Finding the biaxial strain in the (10-10) plane that gives YCuTe2 (P3m1) the wanted mean nearest-neighbour distance

Here's the question: at which biaxial strain in the (10-10) plane does the mean nearest-neighbour distance of YCuTe2 (P3m1) reach 2.662 Å, to within 0.002 Å? We answer it with PBEsol calculations in GPAW. Here the choice is fixed in advance: a run is possible at -1.2, 0, +1.2 and +2.4 % and at no other setting.

Our first run is at +2.4 %, and it returns 2.692 Å.

So far the result is too high. We know that stretching a crystal usually moves its atoms apart. That points us to +1.2 %, which comes out at 2.682 Å.

Put a straight line through the last two results and it crosses the target around −1.2 %. The closest setting on offer is −1.2 %, which gives 2.661 Å.

Here the result is inside the tolerance, and the search is done after three runs.